This search covers 8 crystals of space group R3c. The target band gap is 3.574 eV, with a tolerance of 0.100 eV. One candidate at a time is calculated with AM05, using VASP 6.6.1. The crystal structures had been relaxed beforehand with a different method, PBE. The mean atomic mass of all candidates is already available. It is listed below.

<table>
<tr><th>candidate</th><th>mean atomic mass (u)</th></tr>
<tr><td>NaNbO3</td><td>33</td></tr>
<tr><td>Ag3PSe3</td><td>84</td></tr>
<tr><td>ScAlO3</td><td>24</td></tr>
<tr><td>LiNbO3</td><td>30</td></tr>
<tr><td>LiTaO3</td><td>47</td></tr>
<tr><td>Ag3SbSe3</td><td>97</td></tr>
<tr><td>Ag3AsSe3</td><td>91</td></tr>
<tr><td>Ag3BiSe3</td><td>110</td></tr>
</table>

Earlier results for crystals of space group R3c show a pattern. Those with a higher mean atomic mass mostly have a smaller band gap. This guides our choice among them.

1. The first candidate is Ag3PSe3. Its band gap comes out at 0.944 eV.
2. The result is too low. The search moves to a lower mean atomic mass. The next candidate is ScAlO3, at 24 u. It yields 4.670 eV.
3. Drawing a straight line through the two latest results gives a mean atomic mass of about 42 u. The nearest candidate left is LiTaO3, with a mean atomic mass of 47 u. Its result is 3.634 eV.

This is within the tolerance of the target. This crystal is the one we were looking for.